Matching a target effective hole mass within crystals of space group P-3m1

Calculations with LDA in VASP are used, one candidate at a time, to find which of 12 crystals of space group P-3m1 reaches an effective hole mass of 2.9 mₑ, allowing 0.1 mₑ. For each candidate the band gap is already known from earlier calculations, and these values are collected in the following table.

| candidate | band gap (eV) |
|---|---|
| Ca2MgO3 | 3.84 |
| LuScAl2O6 | 4.14 |
| Ba2Bi2Se5 | 0.43 |
| Li2ZrN2 | 1.69 |
| LaLuSc2O6 | 2.98 |
| Ga2TeSe | 0.34 |
| Ca5ZnO6 | 3.52 |
| Cs2TiF6 | 5.03 |
| Si2SeS3 | 0.84 |
| Sr2CaF6 | 6.87 |
| SrMg2N2 | 1.91 |
| LaSc2BiO6 | 1.37 |

For crystals of space group P-3m1, earlier calculations indicate that where the band gap is larger, the effective hole mass is mostly larger as well. This trend steers the search.

Starting with LaLuSc2O6, the calculation gives 2.1 mₑ.

Since the result lies below the target, the next candidate should have a larger band gap. The crystal LuScAl2O6, with 4.14 eV, gives 1.1 mₑ.

For LuScAl2O6 the result departed from the target against expectation, showing that the band gap is only part of the picture. The search carries on from here. To bring the result up, a crystal with a larger band gap is needed, and Sr2CaF6, with a band gap of 6.87 eV, gives 2.9 mₑ.

The calculation for Sr2CaF6 gives 2.9 mₑ, close enough to 2.9 mₑ. In all, three runs were needed.